Among 16 crystals of space group I4mm, which has a maximum zone-centre phonon frequency without LO shift of 199.00 cm⁻¹, within 30.00 cm⁻¹? To find out, we calculated the maximum zone-centre phonon frequency without LO shift of one candidate at a time with PET-OMat-S in UPET. Earlier calculations give the mean nearest-neighbour distance of every candidate. These values are collected in the table below.

```
candidate    mean nearest-neighbour distance (Å)
BaHfNiO4                                  2.0952
AlCuSn                                    2.7063
HfVRuN3                                   2.0532
VW2Si5Ge                                  2.5945
Co3Ni2Pd2                                 2.5106
Ge4SnTe3Se2                               2.7533
VWO5                                      1.8606
HfTaNbN3                                  2.1820
TaSbSe5                                   2.5078
BaNi2GeSn                                 2.6250
ScAlGaN3                                  2.0392
GaCuSn                                    2.7328
LaBC                                      1.8126
Fe2Co2Pt3                                 2.5648
Mn2Co3Ni2                                 2.4680
GaAuSn                                    2.9004
```

Earlier results for crystals of space group I4mm show that those with a larger mean nearest-neighbour distance mostly have a lower maximum zone-centre phonon frequency without LO shift. We use this to guide the choice of candidates. The first candidate is Fe2Co2Pt3, whose maximum zone-centre phonon frequency without LO shift comes out as 253.67 cm⁻¹. This is above the target, so we turned to BaNi2GeSn, whose mean nearest-neighbour distance of 2.6250 Å is larger. Its result is 240.45 cm⁻¹. The value lies above the target. A crystal with a larger mean nearest-neighbour distance is therefore next: AlCuSn, whose mean nearest-neighbour distance is 2.7063 Å. It gives 211.86 cm⁻¹. With this result, the crystal is identified after three runs.